NbSeS (P-6m2): setting the volume per atom by strain along [0001] under uniaxial stress

This entry tracks a search over strain along [0001] under uniaxial stress for NbSeS (P-6m2). The target is a volume per atom of 18.892 Å³ within 0.050 Å³, and each run uses LDA in SIESTA 5.4.2. Available settings for the runs: -3, -1.5, 0, +1.5 and +3 %, and no others.

Run 1, at +3 %, comes out at 19.660 Å³. Current result is too high, and stretching a crystal usually gives it more volume. That points to +1.5 %, which comes out at 19.404 Å³. A straight line through the last two runs reaches the target near −1.5 %. The nearest available setting is −1.5 %, which gives 18.918 Å³. This meets the tolerance. Search finished.